We search for the strain along [100] under uniaxial stress at which the minimum direct gap of Ba2ZrHfO6 (P4/mmm) reaches 5.02 eV within 0.01 eV, computing each run with HSE06@PBE in GPAW 26.7.0. Before these calculations, we relax the crystal structures with PBE. The setup permits runs at 0, +1.5, +3 and +4.5 %. No intermediate or further settings enter the calculation.

We start at 0 % and obtain 5.18 eV. The value from the first run is too high. That run used an extreme setting, so the search moves to the one side left open and tries +1.5 %. The result is 5.11 eV. From a linear estimate through the last two points, the target lies at about +3.4 %. At the nearest setting, +3 %, we find 5.02 eV. This lies within the tolerance, and the search ends after three runs.